Let us find the share of Se replaced by S at which BaSe2 (C2/c) reaches a density of 5.3 g/cm³, to within 0.1 g/cm³. We try settings one at a time, calculating each with the unnamed code at the LDA level. For this exercise, a calculation can be done at 0, 25, 62.5, 87.5 and 100 %, but not in between or beyond these values.

Run one is at 62.5 % and yields 4.6 g/cm³. We are below the target and need a second point to find the direction. At 0 %, the result is 5.3 g/cm³. This meets the target of 5.3 g/cm³ within the tolerance, which took two runs in all.